At which biaxial strain in the (001) plane does the density of AgAu3 (Cu3Au type) come to 17.09 g/cm³, within 0.01 g/cm³? We answer this with PBEsol runs in VASP 6.6.1. We can run the calculations only at 0, +0.5, +1 and +1.5 %.

We begin with 0 %, which yields 17.21 g/cm³. So far the value is too high, and stretching a crystal usually lowers its density. This points to +0.5 % as the next setting. It gives 17.17 g/cm³. We fit a straight line to the last two runs, which hits the target near +1.50 %. The run at +1.5 %, closest to that, gives 17.09 g/cm³. The value is close enough to 17.09 g/cm³, so the search closes after three runs.

All runs so far appear here in order:

```
strain (%)  density (g/cm³)
0                     17.21
0.5                   17.17
1.5                   17.09
```